**Determining the thickness of a hydrogen-capped film with (001) faces needed for a given electron affinity of Ge (diamond)**

This section shows how the thickness of a hydrogen-capped film with (001) faces needed for an electron affinity of 2.995 eV in Ge (diamond) can be found by calculation. We accept a deviation of 0.030 eV and use r2SCAN+D3(BJ) in GPAW. It should be mentioned that the crystal structures were taken from an earlier relaxation with PBEsol. The calculations can be carried out only at the following settings: 4.3, 8.5, 12.8 and 17.1 Å.

We begin at 12.8 Å and obtain 3.448 eV.

We are above the target, and from one result we cannot yet tell the direction. We therefore calculate at 8.5 Å as well, with the result 3.338 eV.

We moved the right way, but not far enough. The next run is therefore at 4.3 Å, further on, and gives 2.998 eV.

With this result the target is met within the tolerance. In total the search required three runs.

The table below lists all the runs described above, in the order in which they were carried out.

```
thickness (Å),electron affinity (eV)
12.8,3.448
8.5,3.338
4.3,2.998
```